Screening of films with (110) faces for a set electron affinity

LDA calculations in GPAW 26.7.0 are run one candidate at a time to find which of 9 films with (110) faces has an electron affinity of 4.21 eV, within 0.04 eV.

Each candidate's band gap, known from earlier calculations, is given in the following table.

| candidate | crystal structure | film | band gap (eV) |
|---|---|---|---|
| ScInN2(110) | P4/mmm | 9.0 Å | 0.165 |
| InAs(110) | zinc blende | 10.7 Å | 0.586 |
| CdTe(110) | zinc blende | 13.6 Å | 1.147 |
| GaAs(110) | Pa-3 | 9.7 Å | 0.344 |
| ZnTe(110) | zinc blende | 8.5 Å | 1.855 |
| AlAs(110) | zinc blende | 10.0 Å | 0.724 |
| InSb(110) | – | 11 Å, Sb at the surface | 0.518 |
| Si(110) | diamond | 5.8 Å, H-capped | 1.372 |
| BaS(110) | rock salt | 8.9 Å | 1.941 |

Guiding the choice here is a trend from earlier results for films with (110) faces, in which a larger band gap mostly comes with a smaller electron affinity.

Starting with GaAs(110), the electron affinity comes out as 4.55 eV. Too high. Next comes InAs(110), whose band gap is larger at 0.586 eV, and it gives 4.44 eV. The last two results, joined by a straight line, suggest a band gap near 1.092 eV. Next is CdTe(110) (1.147 eV), the closest remaining, with 4.24 eV. Here the result falls within the tolerance, identifying this crystal as the one looked for.